The question here is the pressure at which TiTa (P3m1) attains a volume per atom of 17.842 Å³, within 0.040 Å³, and it is answered by calculations with PET-OMat-S in UPET 0.3.1. Runs could be performed at 0, 1.5, 3 and 6 GPa and at no other settings.

The first run, at 0 GPa, gives 18.040 Å³. The value so far was too high. Since pressure lowers the volume per atom, the next run moved to 3 GPa, which gave 17.672 Å³. A straight line through the last two runs reaches the target at about 1.6 GPa. The nearest available setting is 1.5 GPa, which gives 17.852 Å³. That result is within the tolerance, and no further runs were needed.